**Finding the biaxial strain in the (001) plane that gives V5P4Br4 (Cm) the wanted mean nearest-neighbour distance**

This search concerns V5P4Br4 (Cm). We want the biaxial strain in the (001) plane at which its mean nearest-neighbour distance is 2.398 Å, within 0.001 Å. All runs use MACE-MPA-0 in MACE. The available settings are -1, 0, +1 and +2 %. No other values can be used.

Run 1 is at 0 %. We get 2.404 Å.

With -1 % we get 2.398 Å. We chose this setting because the last value was too high and stretching a crystal usually moves its atoms apart.

This is close enough to 2.398 Å. We stop after two runs.